**Choosing among crystals of three elements by bulk modulus**

The task is to find, among 15 crystals of three elements, a crystal whose bulk modulus is 76 GPa. A deviation of 3 GPa is allowed. The calculations use LDA in CP2K 2026.2, one crystal after another. Each candidate's volume per atom is known from earlier calculations and is shown in the table.

```
candidate  structure  volume per atom (Å³)
Cd2HgS3         P3m1                  24.5
Sb2Te2Se         R3m                  29.2
CdPbI4          P3m1                  36.5
Ca2CdSb         Amm2                  27.8
Al3P2N          P3m1                  16.4
ZnCd2S3         Imm2                  22.3
Zn4TeSe3        P3m1                  23.2
BiSbTe3         P2/m                  32.8
CsSnAs        P6_3mc                  33.5
Zn2CdS3         P3m1                  20.5
GaInN2         P-4m2                  13.1
In4Se3S         P3m1                  27.6
CdSnAs2         R-3m                  21.8
Ga4P3N         P-43m                  17.3
Pb3Se2S         Immm                  26.2
```

Among crystals of three elements, a larger volume per atom mostly goes with a lower bulk modulus. This is known from earlier results, and it guides our choice.

First we calculate ZnCd2S3. This gives 71 GPa.

The value is below the target. The next candidate should have a smaller volume per atom. We take CdSnAs2, whose volume per atom is 21.8 Å³. The result is 77 GPa.

This is the crystal sought. We found it after two runs.